## A crystal with the wanted minimum direct gap among crystals of two elements

To find a minimum direct gap of 1.73 eV within 0.07 eV among 11 crystals of two elements, we calculated the candidates one at a time with LDA in Elk. The crystal structures were relaxed with r2SCAN+rVV10 before these calculations.

The mean atomic mass is already known for every candidate and is listed below.

| candidate | structure | mean atomic mass (u) |
|---|---|---|
| GaS | R-3m | 50.89 |
| WTe2 | P6_3/mmc | 146.35 |
| SnO | wurtzite | 67.35 |
| NiO2 | CdI2 type | 30.23 |
| CS2 | rutile | 25.38 |
| SiH | P-3m1 | 14.55 |
| MoO3 | P2_1/m | 35.99 |
| SiS2 | CdI2 type | 30.74 |
| GeO | P4/nmm | 44.31 |
| GaN | P-6m2 | 41.87 |
| GeH | P-3m1 | 36.82 |

For crystals of two elements, earlier results point to a rule: a higher mean atomic mass usually means a smaller minimum direct gap. That guides the choice of candidates.

We start with SnO, which gives 1.38 eV. Since that is too low, we pick GeO, whose mean atomic mass is lower at 44.31 u. Its result is 1.77 eV. That matches the target of 1.73 eV, so the search ends here.